Which of 14 crystals of space group P4mm has a net spin moment per atom of 1.284 μB, within 0.080 μB? Candidates are calculated one after another with PBE in the unnamed plane-wave code. Below, the density of states near the Fermi level of each candidate is given as found in earlier calculations.

| candidate | DOS within 0.2 eV of the Fermi level (states/eV per atom) |
|---|---|
| FeCoNiPd | 0.941 |
| TiFe2Pd | 0.813 |
| MnBiSO2 | 0.135 |
| Co3NiPtSi5 | 0.637 |
| Sc2V2SiGe | 0.890 |
| Fe2Co2Ni3Pt | 0.688 |
| Mn3Co3Pt2 | 0.951 |
| FeCoNiPt | 0.894 |
| ScTaFeCo | 0.594 |
| MnFeCoNi | 0.864 |
| MnCo2Pd | 0.713 |
| SrRu2PbO6 | 0.532 |
| Fe2Co2Au3Pt | 0.589 |
| Mn2Fe2Ni5Pt | 1.015 |

For crystals of space group P4mm, earlier results show that the net spin moment per atom is mostly larger where the density of states near the Fermi level is higher. This rule guides which candidate comes next. A first calculation, for FeCoNiPt, yields 1.406 μB. Too high a value calls for a lower density of states near the Fermi level. The candidate MnFeCoNi, with 0.864 states/eV per atom, is calculated next and gives 2.177 μB. Against expectation, the result for MnFeCoNi moves away from the target, so density of states near the Fermi level is not the only influence. With the result too high, Fe2Co2Au3Pt is chosen for its lower density of states near the Fermi level of 0.589 states/eV per atom. It returns 1.230 μB. This is the crystal the search was looking for, found after three runs.